Selection from crystals of space group F-43m by formation energy

Among 14 crystals of space group F-43m, a crystal with a formation energy of −2.5688 eV/atom, within 0.1000 eV/atom, is sought. Each candidate is calculated in turn with MACE-MPA-0 using MACE. Known values of mean atomic mass for all candidates are given below.

| candidate | mean atomic mass (u) |
|---|---|
| AlCu2Ag | 65 |
| SrTiSnPbSe6 | 94 |
| Ag8S | 99 |
| SrCaScReO6 | 45 |
| YTaZnRe | 130 |
| BaSrTiSnO6 | 49 |
| KBaNbSnO6 | 48 |
| FeNi2Rh | 69 |
| BaSrZrSnO6 | 53 |
| BaSrZrPbO6 | 62 |
| LiInIr4O8 | 73 |
| BaSrHfSnO6 | 62 |
| MgAu4Sn | 155 |
| MgZnAl4O8 | 23 |

Earlier results for crystals of space group F-43m show that a higher mean atomic mass mostly comes with a higher formation energy. This trend guides the choice of candidates. Candidate 1 is AlCu2Ag, and the result is −0.0552 eV/atom. The value lies above the target, so MgZnAl4O8, whose mean atomic mass is lower at 23 u, is calculated next. It gives −2.9561 eV/atom. This is below the target, so the next candidate has a higher mean atomic mass: SrCaScReO6, with a mean atomic mass of 45 u. It gives −2.7610 eV/atom. The result is too low. The next candidate, BaSrTiSnO6, has a higher mean atomic mass (49 u) and gives −2.7947 eV/atom. For BaSrTiSnO6, the result departed from the target, in contrast to the expected trend. This shows that the mean atomic mass alone does not decide the result. The search continues. Since the value falls short of the target, a crystal with a higher mean atomic mass is chosen next. This is BaSrZrPbO6, at 62 u, which gives −2.5889 eV/atom. The search ends here, since this crystal meets the target within the tolerance.